# Finding the strain along [001] under uniaxial stress that gives Si4GeC3 (Amm2) a target volume per atom

To find the strain along [001] under uniaxial stress at which Si4GeC3 (Amm2) has a volume per atom of 12.492 Å³ (within 0.010 Å³), I ran a series of r2SCAN calculations in the unnamed code. Please keep in mind that only -2, -1, 0, +1 and +2 % can be computed. Intermediate settings are not accessible.

At +2 %, the calculation gives 12.733 Å³.
At this point the result is too high. It is known that stretching a crystal usually gives it more volume, so the search moves to +1 %. This gives 12.672 Å³.
Drawing a straight line through the two most recent points puts the target near -2.0 %, so the next run is at -2 %, the closest setting available, and it yields 12.491 Å³.
The result is within the tolerance, which ends the search after three runs.